Finding the biaxial strain in the (0001) plane at which MgZnO2 (P3m1) reaches a given mean nearest-neighbour distance

We want to find the biaxial strain in the (0001) plane that brings the mean nearest-neighbour distance of MgZnO2 (P3m1) to 1.9780 Å, with a tolerance of 0.0010 Å, using r2SCAN calculations in the unnamed plane-wave code. In this exercise the calculations can be carried out only at the settings 0, +1, +2 and +3 %, so the answer must be chosen from among these values.

A first calculation at +2 % yields 1.9856 Å.

So far the value is too high. Since stretching a crystal usually moves its atoms apart, the next setting should lie on the side that corrects this, and we therefore try 0 %, which gives 1.9711 Å.

From a linear estimate through the last two runs, the target should lie near +1.0 %. The closest setting on offer is +1 %, which gives 1.9785 Å.

That is close enough to 1.9780 Å to meet the tolerance, and the search is therefore finished.